At which biaxial strain in the (010) plane does the strain normal to the plane of NiPd2PtSi4 (Pm) come to -1.5 %? The tolerance is 0.3 %. Runs are done with PBEsol in VASP. The available settings are -2, -1, +1 and +2 %. No others can be run.

Run 1, at -1 %: 1.3 %. The result is too high. From physics, a crystal that is stretched in a plane usually gets thinner across it. That points to +2 % as the next setting. +2 % gives -2.9 %. A straight line through the last two runs reaches the target at about +1.0 %. The nearest available setting is +1 %. It gives -1.3 %. The value is within the tolerance. The target was -1.5 %. Runs made: three runs.

Below is the full list of runs, kept in the order they were made.

<table>
<tr><th>strain (%)</th><th>normal strain (%)</th></tr>
<tr><td>-1</td><td>1.3</td></tr>
<tr><td>2</td><td>-2.9</td></tr>
<tr><td>1</td><td>-1.3</td></tr>
</table>